A search among crystals of space group I-4m2 that contain silicon for a given elastic constant C33

We look for a crystal among 10 crystals of space group I-4m2 that contain silicon whose elastic constant C33 is 357.74 GPa, to within 5.00 GPa. Each candidate is calculated in turn with MACE-MPA-0, using MACE 0.3.16.

The table below gives the formation energy of the candidates, as obtained in earlier calculations.

```
candidate	formation energy (eV/atom)
ScNbSi2O8	-2.986
HfTiSi2O8	-3.128
Si2Ge3Sn	0.070
HfNbSiGeO8	-2.744
LaNbSi2O8	-2.918
HfCoPdSi2	-0.709
Zr2TiSiO8	-3.273
TiNbSiGeO8	-2.542
YNbSi2O8	-3.003
ZrHfSi2O8	-3.323
```

Among crystals of space group I-4m2 that contain silicon, a higher formation energy has mostly gone together with a lower elastic constant C33 in earlier results. The search uses this as a guide. We start with ScNbSi2O8, which gives 445.31 GPa. Since the value is too high, the next candidate is TiNbSiGeO8, with a higher formation energy of -2.542 eV/atom. Its result is 392.49 GPa. This is too high, so a crystal with a higher formation energy is next: HfCoPdSi2, whose formation energy is -0.709 eV/atom. It gives 332.47 GPa. The search was stopped after three runs. Its rule, together with the values obtained, points to a formation energy somewhere between -2.542 eV/atom and -0.709 eV/atom, and no untried candidate lies there. The closest result was the one for HfCoPdSi2, which gave 332.47 GPa.